The aim of this numerical experiment is to find the biaxial strain in the (110) plane at which the mean nearest-neighbour distance of Ba2ZrTiO6 (P4/mmm) reaches 2.2191 Å, within 0.0030 Å, using PBE calculations in VASP. Runs are available at -3, -1.5, 0, +1.5 and +3 % and at no other setting.

The first run, at 0 %, gives 2.2059 Å.

As the current result is too low and stretching a crystal usually moves its atoms apart, the search continues on the side this indicates, with +1.5 %. That run gives 2.2173 Å.

Since this falls inside the tolerance, the search ends, after two runs in total.